This section searches 9 crystals that contain ruthenium for a formation energy of -0.42 eV/atom, within 0.03 eV/atom. Each candidate is calculated in turn with PBEsol in VASP. The candidates and their known mean atomic mass are listed below.

```
candidate,structure,mean atomic mass (u)
CoIrRu2,P-6m2,113.32
Al5NiCuRu3,Pm,56.04
SrEuAl6Ru4,P6/mmm,67.15
CoPd2RuSi8,P4mm,49.79
RuWO5,P4/nmm,52.13
RhRu,P-3m1,101.99
NiRu3,P-6m2,90.48
NiRu2,P6_3/mmc,86.94
Co2Ru,P-3m1,72.98
```

Among crystals that contain ruthenium, a higher mean atomic mass mostly goes with a higher formation energy. The search uses this to pick candidates.

Co2Ru is calculated first. It gives 0.19 eV/atom.

The result is too high. So the search turns to a lower mean atomic mass. The choice is CoPd2RuSi8, at 49.79 u. Its result is -0.40 eV/atom.

The result matches the target of -0.42 eV/atom within the tolerance. The search ends with this crystal.